The question here is which strain along [110] under uniaxial stress gives VO2 (rutile) a uniaxial stress of 2.810 GPa, within 0.400 GPa. I calculated it with MACE-MPA-0 in MACE 0.3.16. Runs are possible at -1.5, -0.75, +0.75 and +1.5 % and at no other settings.

I began with +1.5 % and got 3.819 GPa.

The result so far is too high. Since more stretching needs more tensile stress, I moved to -0.75 %, which gives -2.265 GPa.

Between -0.75 % and +1.5 % lies the target, so +0.75 % is next: 2.038 GPa.

Result of the search: no setting fits. 2.810 GPa falls between the results for the neighbouring settings +0.75 % and +1.5 %, outside the tolerance of both. Closest is +0.75 % (2.038 GPa). A straight line through the two results crosses the target at about +1.08 %.